We want the biaxial strain in the (100) plane that brings the strain normal to the plane of ZrCu (Cmcm) to -3.145 %, allowing 0.400 % either way. Calculations with r2SCAN in VASP 6.6.1 settle this. We can only run the calculation at -3, -1.5, +1.5 and +3 %.

The first run, at -3 %, gives 4.494 %. So far the result is too high. We know that a crystal that is stretched in a plane usually gets thinner across it, and that points the search toward +1.5 %. The run with +1.5 % gave -1.677 %.

Drawing a straight line through the last two results puts the target at about +2.6 %. We run at +3 %, the closest setting available, and get -3.228 %. With that, the result is within the tolerance and the search is done.